Which biaxial strain in the (11-20) plane gives RhRu (R-3m) a mean nearest-neighbour distance of 2.62 Å? We accept results within 0.01 Å. The calculations use VASP 6.6.1 with revTPSS. The available settings are -2.25, -1.5, -0.75 and 0 %. Runs at any other setting are not possible.

The first run, at -1.5 %, gives 2.64 Å. With the value too high, and knowing that stretching a crystal usually moves its atoms apart, we choose -2.25 %. This run gives 2.62 Å. The result lies within the tolerance of the target value. We stop.